Target: a volume per atom of 13.30 Å³ for IrWO5 (Amm2), within 0.03 Å³. Variable: biaxial strain in the (001) plane. Method: r2SCAN in VASP 6.6.1. Runs can be made only at -1.6, -0.8, 0, +0.8 and +1.6 %. Settings in between cannot be run.

Start at 0 %. Result: 13.15 Å³. Because stretching a crystal usually gives it more volume and the current value is too low, the next setting to try is +1.6 %. This yields 13.50 Å³. A straight line through the last two runs reaches the target at about +0.69 %. The nearest available setting is +0.8 %. It gives 13.32 Å³. The result is close enough to the target 13.30 Å³. No further run is needed.

All runs are collected below. They appear in the order in which they were made.

| strain (%) | volume per atom (Å³) |
|---|---|
| 0 | 13.15 |
| 1.6 | 13.50 |
| 0.8 | 13.32 |